This section describes a search among 15 crystals of space group Cm for a volume per atom of 12.51 Å³ (tolerance 0.80 Å³). Candidates were calculated sequentially with optB88-vdW in SIESTA 5.4.2. The following table gives the known mean atomic mass for every candidate.

```
candidate	mean atomic mass (u)
CoNiCu2	61.2
LaY2ScO6	45.8
CoNiRu2	79.9
AlGa3In2As6	76.3
AlGa2In2BAs6	71.4
Hf3Nb3C2N4	74.5
GeBiSbTe4	130.5
Si3Ge4SnPbC	71.3
GaAsTeSe2	86.0
Hg6Se5S	135.9
Mg2ZrGeN4	33.6
AlGaIn2O6	42.2
Li2HgSnSe3S	75.3
Zn6Se5S	68.3
Al6AsP5	32.6
```

The choice of the next candidate draws on earlier results for crystals of space group Cm, in which a higher mean atomic mass was mostly accompanied by a larger volume per atom.

1. The calculation for Hf3Nb3C2N4, the first candidate, gives 11.56 Å³.
2. Being below the target, this result points to a higher mean atomic mass. CoNiRu2, with 79.9 u, was therefore calculated next and gives 12.38 Å³.

This is the crystal sought, identified after two runs.